This section follows a search through 10 films that contain aluminium for a band gap of 1.010 eV, with a tolerance of 0.070 eV, where each candidate was calculated in turn with PBE in the unnamed plane-wave code.

The table below lists the mean nearest-neighbour distance of each candidate, as known from earlier calculations.

| candidate | crystal structure | film | mean nearest-neighbour distance (Å) |
|---|---|---|---|
| GaAlP2(11-20) | P3m1 | 5.8 Å | 2.3479 |
| YScAlInN4(010) | Cm | 8.8 Å | 1.9961 |
| ScAl2InO6(001) | P2_1/c | 7.7 Å | 1.8532 |
| Al2BiAs(11-20) | P3m1 | 10.7 Å | 2.5392 |
| AlNiCu(010) | Cm | 5.5 Å | 2.4134 |
| Al2BN3(100) | Cmc2_1 | 4.5 Å | 1.6895 |
| Mn2AlSb(100) | P2_1 | 4.9 Å | 2.6052 |
| Al2Ga2SbAs3(11-20) | R3m | 8.3 Å | 2.4906 |
| Al4Cu3(100) | C2/m | 4.4 Å | 2.5837 |
| AlCuSe2(110) | I-42d | 4.0 Å | 2.3560 |

The choice of candidates was guided by a trend seen earlier for films that contain aluminium: where the mean nearest-neighbour distance is larger, the band gap is mostly smaller.

Starting with ScAl2InO6(001), the calculation yields 1.363 eV. To bring the value down, the search moves to a larger mean nearest-neighbour distance and takes YScAlInN4(010) (1.9961 Å), which gives 1.316 eV. Being too high, the result leads to AlCuSe2(110), a candidate with a larger mean nearest-neighbour distance of 2.3560 Å. Its calculation gives 2.495 eV. The result for AlCuSe2(110) moved away from the target, against the rule of thumb, so the mean nearest-neighbour distance is evidently not all that counts. The search goes on. To bring the value down, the search moves to a larger mean nearest-neighbour distance and takes Mn2AlSb(100) (2.6052 Å), which gives 0.000 eV. The two most recent results, joined by a straight line, point to a mean nearest-neighbour distance near 2.5043 Å, and Al2Ga2SbAs3(11-20), with 2.4906 Å the closest of those left, gives 0.988 eV. This is the crystal the search was looking for, so no further candidates were examined.